### A target volume per atom among crystals of space group R-3 that contain oxygen

There are 13 candidates, all crystals of space group R-3 that contain oxygen. The goal is a volume per atom of 10.47 Å³, with a tolerance of 0.20 Å³. Calculations use MACE-MPA-0 in MACE, one crystal at a time. For every candidate, the mean atomic mass is already known:

| candidate | mean atomic mass (u) |
|---|---|
| TaCd2BiO6 | 71.1 |
| CdCuC2O6 | 29.6 |
| CaY2CrO6 | 36.6 |
| CaLa2MnO6 | 46.9 |
| TaAg2SbO6 | 61.4 |
| Sc3InO6 | 34.6 |
| TiZnO3 | 32.2 |
| La4Ti3O12 | 46.9 |
| CrFeO3 | 31.2 |
| La2CuSnO6 | 55.6 |
| Al3InO6 | 29.2 |
| Ca2LaRuO6 | 41.6 |
| ZrZnB2O6 | 27.4 |

Earlier results cover crystals of space group R-3 that contain oxygen. In these, the volume per atom is mostly larger where the mean atomic mass is higher. The search uses this as a guide.

First up: CdCuC2O6, with a calculated volume per atom of 10.82 Å³. The result is too high. Next is ZrZnB2O6, with a lower mean atomic mass (27.4 u). It gives 10.35 Å³. The result matches 10.47 Å³. This crystal is the answer.